Matching a required minimum direct gap within a set of sheets that contain sulfur

Among 12 sheets that contain sulfur, we look for one whose minimum direct gap is 1.378 eV, to within 0.050 eV. Each candidate is calculated in turn with r2SCAN+D3(BJ)-ATM, using the unnamed plane-wave code. The table below lists the mean nearest-neighbour distance of each candidate, as known from earlier calculations.

| candidate | form | mean nearest-neighbour distance (Å) |
|---|---|---|
| MoTeS | single layer | 2.523 |
| ZrHfS4 | 3 layers | 2.546 |
| BiSbS3 | 3 layers | 2.600 |
| MoS2 | 2 layers | 2.402 |
| V2Pd3S8 | single layer | 2.173 |
| WS2 | 5 layers | 2.406 |
| WSeS | 2 layers | 2.447 |
| GaS | single layer | 2.328 |
| SnS2 | single layer | 2.570 |
| Sn2SeS3 | single layer | 2.592 |
| ZrS3 | 2 layers | 2.337 |
| MoSeS | 4 layers | 2.441 |

The choice is guided by what earlier results show for sheets that contain sulfur: a larger mean nearest-neighbour distance usually comes with a smaller minimum direct gap. First we calculate GaS, which gives 3.259 eV. To bring the value down, we move to a larger mean nearest-neighbour distance and take BiSbS3, at 2.600 Å. The calculation gives 1.062 eV. A straight line through the last two points meets the target at a mean nearest-neighbour distance of about 2.561 Å. The nearest candidate left, SnS2 with 2.570 Å, gives 2.224 eV. A linear estimate from the last two results places the target near a mean nearest-neighbour distance of 2.592 Å. The closest candidate left is Sn2SeS3, with 2.592 Å. It yields 1.538 eV. Taken as a whole, the search leads to a plain conclusion. According to both the results and the rule that steered the search, a crystal meeting the target of 1.378 eV would need a mean nearest-neighbour distance between 2.592 Å and 2.600 Å. None of the remaining candidates has a mean nearest-neighbour distance in that range, so no further run followed the four runs already made. Of the crystals computed, Sn2SeS3 came closest, with 1.538 eV.